## Log: screening crystals that contain bismuth by density

Goal: among 12 crystals that contain bismuth, one with a density of 3.862 g/cm³, within 0.300 g/cm³. I run LDA in SIESTA on the candidates one after the other. The table below gives the mean atomic mass of each candidate, which I already had.

| candidate | mean atomic mass (u) |
|---|---|
| Mg10GeBi (C2) | 44 |
| BiAs (R3m) | 142 |
| TaBiI (P3m1) | 172 |
| TlBi (CsCl type) | 207 |
| NbBi2SbBr2 (P-6m2) | 132 |
| BiP (R3m) | 120 |
| Na3Bi (P6_3/mmc) | 69 |
| CsNa2Bi (Heusler) | 97 |
| Ca4BiI5 (I4/mmm) | 100 |
| GaBiTeSe2 (R3m) | 113 |
| PbBiSbTe4 (I-4m2) | 150 |
| LiZr2BiS6 (Pmm2) | 59 |

From what I have seen before for crystals that contain bismuth, the mean atomic mass and the density tend to rise together. I pick candidates on that basis.

I started with TaBiI and got 10.958 g/cm³. The result is above the target, so I picked LiZr2BiS6, with a lower mean atomic mass of 59 u. Result: 3.933 g/cm³. This is within tolerance, so the search ends here after two runs.